Si3C5 (P-43m): volume per atom against biaxial strain in the (001) plane

The volume per atom of Si3C5 (P-43m) should come to 9.078 Å³, within 0.020 Å³. Runs with PBE+D3 in CP2K 2026.2 search for the biaxial strain in the (001) plane that gives it. Settings are limited to -2.25, -1.5, -0.75 and 0 %.

A first run at 0 % yields 9.168 Å³. The current result is too high. This points to -1.5 %, because stretching a crystal usually gives it more volume, and the run at -1.5 % gives 8.968 Å³. A straight line through the last two runs reaches the target at about -0.68 %. The nearest available setting, -0.75 %, gives 9.068 Å³. That is close enough to the target of 9.078 Å³, and the search stops after three runs.

For reference, here are all runs described above, in the order they were made:

```
strain (%)  volume per atom (Å³)
0                          9.168
-1.5                       8.968
-0.75                      9.068
```